# Screening films with (11-20) faces for a given ionisation energy

The aim is to find, among 12 films with (11-20) faces, one whose ionisation energy equals 4.74 eV within 0.08 eV. Candidates are calculated one at a time with PBEsol, using Quantum ESPRESSO.

Values of band gap for all candidates, known from earlier calculations, are collected in the table below.

```
candidate	crystal structure	film	band gap (eV)
SrCa3O4(11-20)	R-3m	5.2 Å	1.40
Cd3HgTe3Se(11-20)	R3m	6.8 Å	1.25
Pb5TeSe2S2(11-20)	R-3m	8.6 Å	1.07
Zn2BeS3(11-20)	P3m1	5.5 Å	2.30
Al3In2B5N10(11-20)	–	7 Å, In at the surface	0.70
Na3YCl6(11-20)	R-3	10.5 Å	4.40
ScZnAlO4(11-20)	R3m	6.5 Å	2.61
TaSi3C4(11-20)	P3m1	6.3 Å	0.48
Y2ScAlO6(11-20)	R-3	10.9 Å	3.78
Zn2TeSe(11-20)	R3m	8.3 Å	1.73
YZnPO(11-20)	R-3m	7.7 Å	1.41
MgZn3HgS5(11-20)	R3m	5.8 Å	2.03
```

For films with (11-20) faces, earlier results indicate that the ionisation energy is mostly higher where the band gap is larger. This trend guides the search.

The first candidate is Cd3HgTe3Se(11-20), with a calculated ionisation energy of 5.23 eV.

The value is too high. We therefore turn to Al3In2B5N10(11-20), whose band gap is smaller at 0.70 eV, and obtain 4.13 eV.

From the last two results, a linear estimate suggests a band gap of about 1.00 eV. Among the remaining crystals, Pb5TeSe2S2(11-20) (1.07 eV) is closest, and its value is 4.72 eV.

The search is thus complete after three runs, with this crystal as the result.